There are 11 crystals of space group I-4 to choose from, and the aim is a band gap of 2.080 eV, within 0.100 eV. Each candidate's band gap is computed separately at the r2SCAN level in VASP. The table below lists the formation energy of each candidate, taken from calculations carried out previously.

```
candidate    formation energy (eV/atom)
HfSiGeSnO8                       −2.594
GeSnO4                           −1.609
Zn2InPN4                         −0.462
ZnIn2S4                          −0.821
NaInW2O8                         −2.201
Cd2SiGeP4                        −0.223
MgCuAgSiSe4                      −0.619
BeCdSn2P4                        −0.206
ZrZnCu2Se4                       −0.772
AlCd2CuSe4                       −0.753
MgCu2GeSe4                       −0.581
```

Which candidate to try is decided with reference to crystals of space group I-4, for which earlier work shows that a higher formation energy is mostly accompanied by a smaller band gap. Starting with GeSnO4, one obtains a band gap of 3.428 eV. Being too high, the result points towards a higher formation energy. The choice falls on MgCu2GeSe4 (−0.581 eV/atom), which gives 0.521 eV. This is too low, so a crystal with a lower formation energy is taken next: ZnIn2S4, whose formation energy is −0.821 eV/atom. It gives 2.095 eV. As the value lies within the tolerance of the target, this crystal is the one sought, found after three runs.